Exercise: which of 11 crystals that contain tin has a volume per atom of 33.4 Å³, within 0.5 Å³? The volume per atom is calculated one candidate at a time with rev-vdW-DF2 in VASP. The table lists the known mean atomic mass of every candidate.

| candidate | mean atomic mass (u) |
|---|---|
| MoSnSeS3 (P3m1) | 64.97 |
| CuSn3O4 (P4/mmm) | 60.46 |
| MgSnTeS (R3m) | 75.67 |
| ZnSn4S5 (I4/mmm) | 70.05 |
| GeSnSeS (Pc) | 75.59 |
| Sn2SeS (Cm) | 87.11 |
| Sn2Te3Se (P-6m2) | 116.53 |
| SiSn (Pmma) | 73.40 |
| GeSn3O6 (R3) | 52.48 |
| SnBiSbTe4 (P2_1/m) | 137.12 |
| GeSn3O4 (I4mm) | 61.59 |

Earlier results for crystals that contain tin show that those with a higher mean atomic mass mostly have a larger volume per atom. This guides the choice of the next candidate.

1. Start with GeSnSeS. The result is 24.2 Å³.
2. The result is below target, so a higher mean atomic mass is called for. Sn2Te3Se has 116.53 u and comes out at 29.8 Å³.
3. The result falls short of the target. We therefore choose SnBiSbTe4, whose mean atomic mass is higher (137.12 u), and obtain 33.4 Å³.

The condition is satisfied, and the search is complete after three runs.